Goal: find which of 14 crystals of space group P-6m2 has a Fermi velocity of 2.9 ×10⁵ m/s, within 0.2 ×10⁵ m/s. Candidates are calculated one at a time with PW91 in FLEUR. All calculations use structures relaxed with PBEsol. The candidates and their known mean atomic masses are listed below.

```
candidate	mean atomic mass (u)
NbMoN2	54
ZrCrN2	43
MgCuO2	30
Ti2CN	30
CuPd2Sb	100
HfVN2	64
V2CN	32
HfNbN2	75
CuAgN	62
Co2SO	41
CuPd2Sn	99
ZrMoN2	54
ZrWN2	76
HfTaN2	97
```

Among crystals of space group P-6m2, a higher mean atomic mass has mostly gone with a higher Fermi velocity in earlier results, and the choice follows this. HfTaN2 comes first and gives 4.9 ×10⁵ m/s. Too high. We move to a lower mean atomic mass and take HfVN2 (64 u), which gives 3.3 ×10⁵ m/s. This is too high, so next is a crystal with a lower mean atomic mass: NbMoN2, with 54 u. It gives 4.0 ×10⁵ m/s. With NbMoN2, the value moved away from the target despite the guide, so mean atomic mass does not account for everything. Further candidates follow. Since the value is too high, we pick V2CN, whose mean atomic mass is lower at 32 u. The result is 4.2 ×10⁵ m/s. Contrary to the rule of thumb, V2CN moved the result away from the target. Mean atomic mass alone does not decide it, and we go on. Since the value is too high, we pick MgCuO2, whose mean atomic mass is lower at 30 u. The result is 2.9 ×10⁵ m/s. The target of 2.9 ×10⁵ m/s is met, and the search ends with this crystal.